The target is a minimum direct gap of 2.49 eV (within 0.01 eV) for Hf5SiN8 (R-3m). Calculations with HSE06@PBE in GPAW locate the required pressure. All structures had previously been relaxed at the PBEsol level. We considered exclusively the values 0, 5, 10 and 15 GPa.

At 5 GPa, the initial calculation yields 2.44 eV. Below target after one run, the search continues at 15 GPa, with a result of 2.35 eV. From a straight line through the two latest results, the target lies near -0.6 GPa. We use 0 GPa, the closest setting, and obtain 2.48 eV. Since this matches the target of 2.49 eV within the tolerance, no further runs are needed.